Goal of this workflow: among 11 crystals of three elements, find one whose shear modulus is within 3.0 GPa of 47.6 GPa. The candidates are calculated one at a time in UPET 0.3.1 at the PET-OMat-S level. Here is the mean nearest-neighbour distance for each candidate, as found in earlier calculations.

```
candidate        mean nearest-neighbour distance (Å)
WSnS4 (P-4m2)                                   2.49
Zn3Te2Se (P3m1)                                 2.58
MnCrP8 (C2)                                     2.22
CoPtB2 (I-4m2)                                  2.00
Ga2InP3 (I-4m2)                                 2.43
MnCuTe2 (P-3m1)                                 2.80
Ti2SiGe (P-6m2)                                 2.60
TaNbC (P2_1/m)                                  2.19
AlGa4P5 (R3m)                                   2.38
Ca2PH (P3m1)                                    2.53
NaLi5S3 (Imm2)                                  2.45
```

In earlier results for crystals of three elements, the shear modulus was mostly lower where the mean nearest-neighbour distance was larger. We use that to pick the next candidate.

First up is WSnS4. The calculation gives a shear modulus of 29.8 GPa.

Since we fell short, the next choice is AlGa4P5, with a smaller mean nearest-neighbour distance of 2.38 Å. Its result is 49.4 GPa.

This is the crystal we were looking for, and the search ends here.